For 10 crystals that contain carbon, the density is computed candidate by candidate with PET-MAD-S 1.6 in UPET until one reaches 7.9 g/cm³ within 0.1 g/cm³.

The following table lists the known mean atomic mass of each candidate.

```
candidate,mean atomic mass (u)
Mg2MoC2F (P-6m2),31.3
Zr2TaSiC4 (P3m1),54.9
Al5PC3 (P6_3mc),22.4
Zr6CN5 (C2/m),52.4
Sr2ZrCN4 (C2/m),41.8
MoC (Cmcm),54.0
V5CN4 (R-3m),32.3
TiNbSiC (R3m),45.2
Hf3W2C5 (I-4m2),96.3
Ti4NbRuC3N3 (Pm),38.6
```

The selection is guided by earlier results for crystals that contain carbon: in these, mean atomic mass and density mostly increase together.

1. For Hf3W2C5, the first candidate, the calculated density is 11.0 g/cm³.
2. This is above the target, so the next candidate has a lower mean atomic mass: MoC, with a mean atomic mass of 54.0 u. It gives 7.9 g/cm³.

This crystal meets the criterion. The search ends after two runs.